# The pressure at which TiAl (P4/mmm) reaches the wanted density

To find the pressure at which TiAl (P4/mmm) has a density of 4.188 g/cm³ (within 0.010 g/cm³), I did a series of PBEsol runs with Quantum ESPRESSO. We can run at 0, 2, 4, 6 and 8 GPa, but not at anything in between or beyond those.

Starting at 6 GPa, I obtained 4.128 g/cm³. Because pressure raises the density, a value that is too low tells you which side of the range to search. I therefore went to 8 GPa and got 4.185 g/cm³. This meets the target of 4.188 g/cm³. The answer is therefore 8 GPa, with 4.185 g/cm³, found in two runs.